# Picking, from crystals that contain germanium, a crystal with a chosen effective electron mass

Problem: which of 10 crystals that contain germanium has an effective electron mass of 0.215 mₑ, within 0.010 mₑ? The effective electron mass is calculated for one candidate at a time with PBE in SIESTA 5.4.2.

Before starting, we collect the band gap of each candidate from earlier calculations in a table.

```
candidate          band gap (eV)
Si7GeC8 (R3m)               1.13
Mg4Si2GeSnN8 (P1)           2.71
ZrGeO4 (P2_12_12)           2.73
CsGeI3 (P4/mbm)             0.64
ZnCdSiGeO6 (R3)             1.52
Ge2SnN4 (Pm)                0.66
Si2GeC3 (P6_3mc)            1.90
Zn4GeO5 (R3m)               0.40
K2GeBr6 (Fm-3m)             0.31
In2Ge2O7 (Fd-3m)            0.74
```

For crystals that contain germanium, a larger band gap mostly goes with a larger effective electron mass, as earlier results show. We use this to choose. The first candidate is Si2GeC3, whose effective electron mass comes out as 0.410 mₑ. To bring the value down, Zn4GeO5 is calculated (band gap 0.40 eV, smaller): 0.209 mₑ. With this crystal the search ends after two runs.